The question is which strain along [010] under uniaxial stress brings the volume per atom of Cu2HgSiO4 (Pmn2_1) to 11.790 Å³, within 0.006 Å³. Calculations with PBEsol in GPAW 26.7.0 answer it. The available settings are -2.25, -1.5, -0.75 and 0 %. No others can be run.

Run one is at 0 %. It gives 11.913 Å³. So far the result is too high. Since stretching a crystal usually gives it more volume, the next setting is −1.5 %. It gave 11.831 Å³.

The linear estimate from the last two runs is about −2.25 %. The closest setting on offer is −2.25 %. The result is 11.788 Å³. This meets the target of 11.790 Å³ within the tolerance. The search stops after three runs.